The elastic constant C11 of crystals of space group P4/mmm and a search for a target value

The question is which of 13 crystals of space group P4/mmm has an elastic constant C11 of 339.60 GPa, within 20.00 GPa. The elastic constant C11 is calculated for one candidate at a time, with r2SCAN in VASP 6.6.1. The following table lists the volume per atom of the candidates. Each value is taken from earlier calculations.

| candidate | volume per atom (Å³) |
|---|---|
| K2NiCl4 | 28.4 |
| Hf3Pd5 | 17.1 |
| Ge2TeS | 23.4 |
| SrCaTe2 | 35.3 |
| HgPd | 17.7 |
| SrAuO2 | 15.2 |
| NbMoC2 | 10.8 |
| ZrTiCN | 11.4 |
| Pb2TeS | 31.1 |
| HgCdTe2 | 28.2 |
| Sn2TeS | 28.8 |
| KHf2BiO6 | 13.6 |
| Zr3Pd5 | 17.6 |

Among crystals of space group P4/mmm, a larger volume per atom mostly goes with a lower elastic constant C11. Earlier results show this. We use it to choose the next candidate.

The first candidate is HgCdTe2. Its elastic constant C11 comes out at 83.59 GPa. Since the result is too low, the next candidate has a smaller volume per atom. It is SrAuO2, whose volume per atom is 15.2 Å³. The calculation gives 295.78 GPa. The value is too low. We therefore choose a crystal with a smaller volume per atom. That crystal is KHf2BiO6, with 13.6 Å³. It gives 330.26 GPa. The result lies within the tolerance. So this is the crystal sought.